Which of 10 crystals of space group P4/mmm has a Debye temperature of 587.28 K, within 4.00 K? The Debye temperature is calculated with rigid-ion Morse in LAMMPS, one candidate at a time.

Each candidate's mean atomic mass is known beforehand and is shown in the following table.

\begin{tabular}{lr}
\hline
candidate & mean atomic mass (u) \\
\hline
BaSr2Ge3O9 & 44.96 \\
SrCaZr2O6 & 40.61 \\
Ba3Zr2TiO9 & 52.42 \\
Sr3ZrTi2O9 & 39.59 \\
Ba3Ti2SnO9 & 51.36 \\
Mg2ZrTiO6 & 28.37 \\
SrZnSn2O6 & 48.64 \\
BaSr2Zr3O9 & 48.68 \\
Ba2TiSnO6 & 53.72 \\
Sr2SiGeO6 & 37.19 \\
\hline
\end{tabular}

Since earlier results for crystals of space group P4/mmm show that those with a higher mean atomic mass mostly have a lower Debye temperature, the mean atomic mass of each candidate offered a guide to where its Debye temperature would lie. The first result is that of Sr2SiGeO6: 623.58 K. With the value too high, a candidate with a higher mean atomic mass follows. SrCaZr2O6, whose mean atomic mass is 40.61 u, gives 623.75 K. The rule of thumb does not hold for SrCaZr2O6, whose result moved away from the target. Other factors besides the mean atomic mass play a part, and the search goes on. With the value too high, a candidate with a higher mean atomic mass follows. BaSr2Ge3O9, whose mean atomic mass is 44.96 u, gives 587.44 K. The crystal therefore meets the condition, and no further candidates need to be checked.